# The mean nearest-neighbour distance of Mg2Sn (antifluorite) as a function of pressure

For Mg2Sn (antifluorite), we search for the pressure that gives a mean nearest-neighbour distance of 2.907 Å within 0.002 Å. The runs use PBEsol in VASP 6.6.1. Calculations are available only at 0, 0.5, 1 and 2 GPa.

A first run at 0 GPa yields 2.919 Å. So far the value is too high. The next setting is 1 GPa, chosen because pressure usually brings the atoms closer together. It gives 2.898 Å. A straight line through the last two runs reaches the target at about 0.57 GPa. The nearest available setting is 0.5 GPa. It gives 2.908 Å. It matches the target of 2.907 Å within the tolerance. No further runs are needed.

Below, the runs appear in the order in which they were carried out.

```
pressure (GPa)  mean nearest-neighbour distance (Å)
0                                             2.919
1                                             2.898
0.5                                           2.908
```